Which of the crystals that contain carbon has the required effective electron mass

Among 13 crystals that contain carbon, we seek one whose effective electron mass is 0.85 mₑ, to within 0.10 mₑ. Each candidate is calculated in turn with HISS, using the unnamed plane-wave code. The crystal structures used here had previously been relaxed with HSE06+D3.

The minimum direct gap of each candidate is known from earlier calculations and is listed in the following table.

```
candidate	structure	minimum direct gap (eV)
CS2	rutile	4.430
H4SeC7	Pbca	3.625
CO2	Cmce	9.777
TeH27C17	P-1	3.214
H4CN2O	P-42_1m	7.485
H4CSN2	P2_1/c	6.148
CO2	rutile	9.753
SeCO	R3m	5.900
H4SeCN2	Pmc2_1	4.465
H27C17S	P-1	3.844
FeC5O5	C2/c	5.472
Se2C	P4_2/mnm	3.519
H3C4S2NO	P-1	2.348
```

Among crystals that contain carbon, a larger minimum direct gap has mostly gone together with a smaller effective electron mass in earlier results. We use this tendency to choose among the candidates. Starting with H27C17S, we obtain 3.80 mₑ. This is too high, so a crystal with a larger minimum direct gap is taken next: CO2 (Cmce), with a minimum direct gap of 9.777 eV. It gives 0.71 mₑ. Assuming a straight-line relation between the last two results, we arrive at a minimum direct gap of about 9.508 eV. Taking CO2 (rutile), at 9.753 eV the nearest remaining, we find 0.71 mₑ. This is too low, so a crystal with a smaller minimum direct gap is taken next: H4CN2O, with a minimum direct gap of 7.485 eV. It gives 0.80 mₑ. This crystal is therefore the one sought, and the search ends here.